**NiCu (C2/m): adjusting thickness of a film with (100) faces to obtain a required density of states near the Fermi level**

For NiCu (C2/m), the question is which thickness of a film with (100) faces yields a density of states near the Fermi level of 1.114 states/eV per atom, within 0.005 states/eV per atom. The answer is sought through PBEsol calculations performed with VASP. Results can be obtained at 4, 8.1, 12.1 and 16.2 Å. Intermediate or additional settings are not available.

At 8.1 Å, the initial calculation yields 1.160 states/eV per atom.

The first value lies above the target. To determine which way to proceed, a second calculation is made at 4 Å, giving 1.204 states/eV per atom.

Since the previous step was in the wrong direction, the search turns to 12.1 Å. The result is 1.116 states/eV per atom.

This lies within the tolerance, and the search ends here.